A series of PBEsol calculations in the unnamed code was undertaken to establish the pressure at which the mean nearest-neighbour distance of CoSn (P6/mmm) lies within 0.005 Å of 2.529 Å. Runs are possible at 0, 5, 10 and 20 GPa and at no other settings.

The initial run was made at 0 GPa and produced 2.579 Å. Because pressure usually brings the atoms closer together, a value that is too high indicates which side of the range to pursue. The run at 10 GPa was chosen on that basis and yields 2.528 Å. This value agrees with the target of 2.529 Å within the tolerance, and the search ends here. Between the runs, an interpolation places the exact value of 2.529 Å at about 9.80 GPa.